Finding the strain along [100] under uniaxial stress that gives B3PN2 (I-4m2) a target density

The aim of this search is to find the strain along [100] under uniaxial stress at which the density of B3PN2 (I-4m2) reaches 3.31 g/cm³, within 0.01 g/cm³. Each run is an AM05 calculation in Quantum ESPRESSO. Only the settings 0, +1.5, +3 and +4.5 % can be computed.

At 0 %, the first calculation gives 3.34 g/cm³. So far the value is too high. It is known that stretching a crystal usually lowers its density, and this points to +3 % as the next setting. The run there returns 3.27 g/cm³. A linear estimate from the last two results places the target near +1.3 %. The next run is therefore at +1.5 %, the closest setting available, and it gives 3.30 g/cm³. With this result inside the tolerance, the workflow stops, having used three runs in total.